Matching a wanted surface energy within a set of films with (10-10) faces

The question is which of 14 films with (10-10) faces has a surface energy of 2.776 J/m², within 0.090 J/m². We calculate the surface energy one candidate at a time, with PET-OMat-S in UPET. From earlier calculations we already know the mean nearest-neighbour distance of every candidate. They are collected here.

| candidate | crystal structure | film | mean nearest-neighbour distance (Å) |
|---|---|---|---|
| Ta2NbC3(10-10) | P-3m1 | 13.7 Å | 2.14 |
| RbMnBr3(10-10) | P6_3/mmc | 19.8 Å | 2.89 |
| HfTiN2(10-10) | P-3m1 | 5.3 Å | 2.12 |
| Ba2SrPt3Sb3(10-10) | R32 | 9.1 Å | 2.82 |
| TaCo2(10-10) | P6_3/mmc | 4.1 Å | 2.42 |
| TaMoN2(10-10) | P-3m1 | 7.5 Å | 2.13 |
| Li3Sc2AlAs3I3(10-10) | P31m | 6.0 Å | 2.61 |
| ZnNiSn2(10-10) | P-3m1 | 14.4 Å | 2.56 |
| RhPb(10-10) | P6/mmm | 11.4 Å | 2.78 |
| Nb2C(10-10) | CdI2 type | 13.6 Å | 2.18 |
| Tc(10-10) | hcp | 14.1 Å | 2.67 |
| CaGa2(10-10) | P6_3/mmc | 15.7 Å | 2.83 |
| Zr2HfCN2(10-10) | P-3m1 | 5.6 Å | 2.10 |
| Co3Ni2Ir(10-10) | P-3m1 | 8.8 Å | 2.44 |

Earlier results for films with (10-10) faces show that those with a larger mean nearest-neighbour distance mostly have a lower surface energy, and this guides the choice.

Our first choice is CaGa2(10-10). The result is 1.150 J/m². We are below the target, so we move to a smaller mean nearest-neighbour distance and take TaCo2(10-10) (2.42 Å). The result is 2.687 J/m². With this crystal the target of 2.776 J/m² is met, and the search ends after two runs.